## Finding the strain along [110] under uniaxial stress at which Co2NiSi6 (I4/mmm) reaches a target uniaxial stress

The task is to tune the strain along [110] under uniaxial stress for Co2NiSi6 (I4/mmm) until its uniaxial stress is -1.8 GPa, give or take 0.3 GPa. Each run is a PET-OMAD-S calculation in UPET 0.3.1. The available settings are -2, -1, +1 and +2 %. No other values can be run.

The search begins at +1 %, where the value is 1.7 GPa. The value so far is too high. Since more stretching needs more tensile stress, the next setting is -2 %. It gives -3.5 GPa. Draw a straight line through the last two points. It hits the target near -1.0 %. The next run is at -1 % and gives -1.7 GPa. This meets the target of -1.8 GPa. The search took three runs.